Question: which of 11 crystals that contain palladium reaches a density of 11.68 g/cm³, within 0.20 g/cm³? I answer it one calculation at a time, with PBE+D3(BJ) in VASP 6.6.1.

The table gives the known mean atomic mass of every candidate.

| candidate | structure | mean atomic mass (u) |
|---|---|---|
| TiPd | CsCl type | 77.14 |
| SrPd2As2 | I4/mmm | 90.06 |
| Hf2Pd2Se2Br2O3 | P-1 | 85.05 |
| NiPdIrWMo | P3m1 | 127.42 |
| BePd | CsCl type | 57.72 |
| CuPd | CsCl type | 84.98 |
| Hf2Pd2Se2Br2O3 | P1 | 85.05 |
| Al3Pd | Cu3Au type | 46.84 |
| InPd | CsCl type | 110.62 |
| PdTe2 | CdI2 type | 120.54 |
| Pd3PbC | Pm-3m | 107.69 |

I rely on a trend seen in earlier results for crystals that contain palladium: a higher mean atomic mass usually means a higher density.

I start with Al3Pd. Its density comes out at 5.20 g/cm³. Below target. The next choice is Pd3PbC, with a higher mean atomic mass of 107.69 u, giving 11.77 g/cm³. That matches 11.68 g/cm³, so the search ends here.